A worked search: band gap across crystals of two elements

This example shows how to search 12 crystals of two elements for a band gap of 5.133 eV, to within 0.100 eV, by calculating the band gap of one candidate at a time with HSE06+D3(BJ) in the unnamed plane-wave code. The crystal structures used here had already been relaxed with PBE+D3(BJ), which is a different method.

For every candidate we already know the mean atomic mass, as shown in the following table.

\begin{tabular}{lr}
\hline
candidate & mean atomic mass (u) \\
\hline
TaO2 (P6\_3/mmc) & 71 \\
ZnO (P4\_2/mnm) & 41 \\
SnO (Pmn2\_1) & 67 \\
ScCl3 (R-3) & 38 \\
ZnSe (P4/nmm) & 72 \\
ZnO (zinc blende) & 41 \\
ZnO (P6\_3/mmc) & 41 \\
As2Se3 (C2/m) & 77 \\
WO2 (P6\_3/mmc) & 72 \\
As2S3 (C2/m) & 49 \\
ZnO (wurtzite) & 41 \\
NbO2 (P6\_3/mmc) & 42 \\
\hline
\end{tabular}

For crystals of two elements, earlier results suggest that the band gap is mostly smaller where the mean atomic mass is higher. This is our guide in choosing the next candidate.

Our first calculation is for TaO2, and it gives 0.000 eV. We are below the target, so we go to ScCl3, whose mean atomic mass is lower at 38 u. This gives 5.198 eV. This is within the tolerance, so this crystal is the one we were looking for.